### Finding the biaxial strain in the (111) plane at which MgZnAl4O8 (F-43m) reaches a wanted minimum direct gap

We look for the biaxial strain in the (111) plane at which MgZnAl4O8 (F-43m) has a minimum direct gap of 4.304 eV (to within 0.020 eV), using LDA in CP2K. Structural relaxation was done separately, with PBE. Runs can be performed at -2, -1, 0, +1 and +2 %, but not at any intermediate setting.

Starting at 0 %, we obtain 4.174 eV. This is too low, and one run does not show which way to go, so we try −1 %, which gives 4.251 eV. A straight line through the last two runs reaches the target at about −1.7 %. The nearest available setting, −2 %, gives 4.313 eV. This is within the tolerance, so the search ends here after three runs.